The task is to find a crystal with a band gap of 1.057 eV, within 0.200 eV, among 11 crystals that contain nitrogen. Each candidate is calculated separately with HSE06 in Quantum ESPRESSO 7.5. A separate relaxation with r2SCAN+rVV10 supplied the crystal structures.

The following table gives the known mean atomic mass of each candidate.

| candidate | structure | mean atomic mass (u) |
|---|---|---|
| B2PN | Amm2 | 16.7 |
| BN | R3m | 12.4 |
| B2PN | Cmm2 | 16.7 |
| BN | P-6m2 | 12.4 |
| BN | zinc blende | 12.4 |
| B3P2N | Cmcm | 18.1 |
| AlN | P6_3/mmc | 20.5 |
| B2PN | P-6m2 | 16.7 |
| B6P5N | P-62m | 19.5 |
| B3PN2 | Cmcm | 15.2 |
| B2PN | Pm | 16.7 |

Among crystals that contain nitrogen, a higher mean atomic mass has in earlier results mostly gone together with a smaller band gap. The search draws on this tendency.

For B3PN2, the first candidate, the calculation yields 1.456 eV.

The next candidate, B2PN (Amm2), has a higher mean atomic mass of 16.7 u, since the last result was too high. It gives 0.964 eV.

The result falls within the tolerance around the target. This crystal is therefore the one looked for, found after two runs.